Which of these 9 films with (11-20) faces that contain oxygen has an electron affinity of 5.0 eV, within 0.1 eV? To find out, I calculate the electron affinity for one candidate at a time with HISS in the unnamed plane-wave code. I should mention that the geometries were relaxed with HSE06 before these calculations were done.

Here is the band gap of each candidate, as known from earlier calculations:

```
candidate         crystal structure    film  band gap (eV)
In2O3(11-20)                   R-3c   5.5 Å           3.02
La2MgHfO6(11-20)                R-3  11.4 Å           5.81
ZnSiO3(11-20)                   R-3   7.1 Å           5.71
CuScO2(11-20)                  R-3m   8.0 Å           4.04
La2MgMnO6(11-20)                R-3   8.2 Å           3.71
CoAs2O6(11-20)                P-31m   4.8 Å           4.57
SrTa2O6(11-20)                P-31m   5.3 Å           6.71
Y2ZnNiO6(11-20)                 R-3   5.4 Å           2.60
MgTiO3(11-20)                   R3c   7.6 Å           5.56
```

What helps here is that, for films with (11-20) faces that contain oxygen, earlier results show a larger band gap mostly going with a smaller electron affinity. I picked candidates on that basis.

The first calculation, for CuScO2(11-20), gave 1.3 eV.

Since the result is below the target, I moved to a smaller band gap and took Y2ZnNiO6(11-20) (2.60 eV), which gave 5.4 eV.

The linear estimate from the last two results is a band gap of about 2.74 eV. The remaining candidate nearest to that is In2O3(11-20), at 3.02 eV, and it gave 5.0 eV.

That matches the target of 5.0 eV within the tolerance, so this is the crystal I was looking for. It took three runs to find it.